**Search for the pressure that sets the density of ZrTi9Ge6 (Amm2)**

Using r2SCAN in GPAW, runs at several settings of the pressure are made until the density of ZrTi9Ge6 (Amm2) lies within 0.02 g/cm³ of 6.43 g/cm³. The available settings are limited to 0, 3, 6 and 9 GPa.

The first run, at 0 GPa, gives 6.08 g/cm³.

The value so far is too low. Since pressure raises the density, the next setting is 6 GPa, which gives 6.32 g/cm³.

The last two runs, joined by a straight line, point to about 8.7 GPa. At 9 GPa, the nearest available setting, the result is 6.43 g/cm³.

The target value 6.43 g/cm³ is reached within the tolerance, which ends the search.